Target ionisation energy of Mg2SnS3 (P-3m1): scan over thickness of a film with (10-10) faces

This search looked for the thickness of a film with (10-10) faces at which Mg2SnS3 (P-3m1) had an ionisation energy of 4.072 eV, within 0.100 eV. All runs used r2SCAN in VASP. Runs were limited to 6.6, 9.8, 13.1 and 16.4 Å, and the answer was sought among these settings only.

We started at 9.8 Å, which gave 4.340 eV. The value was above the target. Since a single run gave no direction, we tried 6.6 Å next, which gave 5.992 eV. The result moved further from the target, so the search switched direction to 13.1 Å, giving 4.319 eV. The last step went the right way but not far enough, so the next run was made further on, at 16.4 Å. It gave 4.057 eV. With this result inside the tolerance, the search was complete after four runs.